Control of the thickness of a film with (11-20) faces to set the ionisation energy of GaAlAs2 (R3m)

At which thickness of a film with (11-20) faces does GaAlAs2 (R3m) attain an ionisation energy of 5.47 eV (tolerance 0.02 eV)? This is addressed with PBEsol calculations performed in GPAW. Calculations are available only at the following settings: 4, 8, 12 and 16 Å.

Starting at 8 Å, the calculation returns 5.20 eV. The value falls short of the target, and the direction of change is not yet known. A run at 4 Å gives 5.46 eV. This lies within the tolerance, and the search ends.